For 8 crystals of three elements, the question is which one reaches an effective electron mass of 0.249 mₑ within 0.010 mₑ. One candidate after another is calculated with PW91, using VASP 6.6.1.

The following table lists the minimum direct gap of each candidate, known from earlier calculations.

| candidate | structure | minimum direct gap (eV) |
|---|---|---|
| Si7Ge8Sn | P-4m2 | 0.347 |
| ScAlO3 | cubic perovskite | 2.241 |
| ScAlN2 | P4/mmm | 0.727 |
| Na3LiI4 | P-43m | 3.869 |
| SrTiO3 | cubic perovskite | 2.121 |
| ZrGeO4 | P-4m2 | 0.932 |
| AlBiO3 | R3m | 2.951 |
| KNaO | half-Heusler | 1.984 |

Earlier results for crystals of three elements show that those with a larger minimum direct gap mostly have a larger effective electron mass, and this guides the choice. As a starting point, ScAlN2 is calculated, giving an effective electron mass of 0.237 mₑ. Too low a result leads to ZrGeO4, a candidate with a larger minimum direct gap (0.932 eV). The calculation gives 0.254 mₑ. Since its value falls within the tolerance, this crystal is the one sought.